The band gap of BN (wurtzite) was calculated with Quantum ESPRESSO 7.5 at the PBEsol level for several values of the strain along [11-20] under uniaxial stress, until a value of 4.633 eV was reached within 0.020 eV. The available settings are restricted to -3, -2, -1 and 0 %.

A first run at 0 % gave 4.950 eV.

The first run sat at the edge of the available settings and exceeded the target. The search therefore moved inward to −2 %, where the result was 4.759 eV.

Linear estimation from the last two runs gives approximately −3.3 %. The calculation was therefore performed at −3 %, the nearest setting available, and gave 4.645 eV.

The target of 4.633 eV is thus met within the tolerance, and the search was concluded after three runs.